Among 11 crystals that contain tin, I searched for one with an effective hole mass of 1.02 mₑ, within 0.04 mₑ. The calculations used PBE+D3(BJ) in the unnamed code, one candidate per run.

Earlier calculations give the band gap of each candidate. Here they are:

| candidate | structure | band gap (eV) |
|---|---|---|
| ZrHf2SnO8 | I-42m | 3.68 |
| ZnSn3O4 | P-1 | 0.89 |
| Sn3Se2S4 | P-1 | 0.85 |
| ZrSn3S8 | P-3m1 | 0.51 |
| PtSnS4 | P2/m | 0.70 |
| Hf2Sn2Se3S5 | Cm | 0.77 |
| Sn3Se5S | Cm | 0.46 |
| ZnSnO2 | P2_1/m | 0.94 |
| ZrHfSn2S8 | Pm | 0.84 |
| Hf2Sn2Se7S | Cm | 0.54 |
| ZrHfSn4Se4S8 | Cm | 0.53 |

The choice was guided by earlier results for crystals that contain tin. In those, a larger band gap mostly came with a larger effective hole mass. The first candidate is ZrHfSn4Se4S8. Its effective hole mass comes out as 0.36 mₑ. The result is below the target. I moved to a crystal with a larger band gap, ZnSnO2 with 0.94 eV. It comes out at 1.38 mₑ. The last two results, on a straight line, reach the target at a band gap near 0.80 eV. Among the candidates left, Hf2Sn2Se3S5 is nearest with 0.77 eV. It comes out at 0.60 mₑ. The value is too low. Next came ZnSn3O4, with a larger band gap of 0.89 eV. That gives 1.01 mₑ. This is the one. The search among the crystals stops here.